# Among crystals that contain magnesium, a crystal with a given elastic constant C33

Which of 14 crystals that contain magnesium has an elastic constant C33 of 93.8 GPa, within 7.0 GPa? The elastic constant C33 is calculated with SevenNet-l3i5 in SevenNet 0.13.0 for one candidate at a time. Values of the mean nearest-neighbour distance for all candidates are available from earlier calculations and appear below.

| candidate | structure | mean nearest-neighbour distance (Å) |
|---|---|---|
| MgZnSiGeP4 | I-4 | 2.324 |
| MgHfAs2 | I-42d | 2.611 |
| BaMg2Bi2 | P-3m1 | 3.111 |
| Mg2Mn2Te3Se | P3m1 | 2.859 |
| MgCdPb2N4 | I-4 | 2.162 |
| Mg2Pt3O8 | R-3m | 2.063 |
| Mg3ZnO4 | R-3m | 2.128 |
| MgZnGe2O6 | R3 | 1.924 |
| MgCdO2 | P4/nmm | 2.138 |
| SrMg2N2 | P4mm | 2.184 |
| Mg5ZnSe6 | R3 | 2.551 |
| Mg4AsCl5 | P-62m | 2.533 |
| MgScInC | P-6m2 | 2.507 |
| MgZn2Se3 | I-4m2 | 2.510 |

Since earlier results for crystals that contain magnesium show a larger mean nearest-neighbour distance mostly going with a lower elastic constant C33, the candidates are chosen accordingly.

For MgCdO2, the first candidate, the result is 199.1 GPa. Next, because the value is too high, comes MgHfAs2, whose mean nearest-neighbour distance of 2.611 Å is larger. Its result is 67.7 GPa. A straight line through the last two results puts the target at a mean nearest-neighbour distance of about 2.517 Å. Of those left, MgZn2Se3 comes nearest (2.510 Å), and it gives 68.2 GPa. The value falls short, so the choice falls on a smaller mean nearest-neighbour distance: MgZnSiGeP4 (2.324 Å) yields 92.8 GPa. Since this is within the tolerance of the target value, this crystal is the one that was looked for, found after four runs.